The target is a transverse strain of 0.51 % for MnFe2 (C2/m), with a tolerance of 0.05 %. The strain along [001] under uniaxial stress is varied between runs, each calculated with PBEsol in VASP. At settings other than -2.4, -1.2, +1.2 and +2.4 %, no runs could be done.

The first run, at +2.4 %, gives −0.51 %.

The current result is too low, and a crystal that is stretched in one direction usually shrinks across it. This fixes the side on which the next setting is chosen. At −1.2 % the calculation gives 0.25 %.

A linear estimate from the last two results places the target near −2.4 %. The run is made at −2.4 %, the closest available setting, and yields 0.51 %.

The result therefore agrees with the target of 0.51 % within the tolerance, and no further run is needed.